The biaxial strain in the (0001) plane required for a target band gap of Ga4As3P (R3m)

Which biaxial strain in the (0001) plane gives Ga4As3P (R3m) a band gap of 0.334 eV, within 0.007 eV? Runs with PBE in the unnamed plane-wave code settle the question. Calculations are available only at the following settings: -0.5, 0, +0.5 and +1 %.

A first run is made at +0.5 %. It gives 0.383 eV. Since the value is too high and its trend unknown, a second run is made at +1 %. It yields 0.329 eV.

This is within the tolerance, which ends the search after two runs. Exactly 0.334 eV would follow at about +0.954 %, by interpolation between the runs.